Screening of crystals that contain aluminium for a target elastic constant C11

Among 9 crystals that contain aluminium, the aim was to find one with an elastic constant C11 of 338 GPa, within 10 GPa. Each candidate was calculated separately with PBEsol in ABINIT 10.8.3. For each candidate, the formation energy was known from earlier calculations. The values were as follows.

```
candidate	formation energy (eV/atom)
AlIr (CsCl type)	-0.9228
Al4AsP3 (R3m)	-0.5358
BaAlGa (P-6m2)	-0.3432
AlGaHgS4 (I-4)	-0.7166
LiAl (Fd-3m)	-0.1742
AlCo (CsCl type)	-0.6145
YAlO3 (cubic perovskite)	-3.3129
AlAs (zinc blende)	-0.4391
AlRh (CsCl type)	-1.0945
```

Since earlier results for crystals that contain aluminium mostly paired a higher formation energy with a lower elastic constant C11, this was used to decide which candidate to try. The first candidate was AlAs, with a calculated elastic constant C11 of 108 GPa. Since the result was below the target, I moved to a lower formation energy and took AlIr (-0.9228 eV/atom). This gave 331 GPa. The result was within the tolerance, so this crystal was the one looked for.